There are 10 crystals of space group Cm to choose from. We want one with a band gap of 4.47 eV, give or take 0.10 eV. Each candidate is calculated in turn with mBJ in VASP. The atom positions and cell shapes come from an earlier relaxation with r2SCAN.

For each candidate, the table shows its known mean atomic mass.

```
candidate    mean atomic mass (u)
LaSc3Bi2O9                     56
YScB4N6                        22
Si5Ge3Sn2                      60
ZrSnPb2Se6                    110
GeSb2Te2S2                     91
LaY2Sc3O9                      40
Si5Ge5Sn2                      62
AlGa5As6                       69
Sn2Sb2Te3S2                   103
YScIn4N6                       56
```

The choice follows a trend seen in earlier results for crystals of space group Cm. In these crystals, the band gap mostly falls as the mean atomic mass rises. A higher mean atomic mass usually means a smaller band gap.

The first candidate is AlGa5As6. Its band gap comes out at 1.55 eV. That is too low. So the next crystal should have a lower mean atomic mass. We pick LaY2Sc3O9, with 40 u. It gives 4.53 eV. That matches the target of 4.47 eV. The search ends here, after two runs.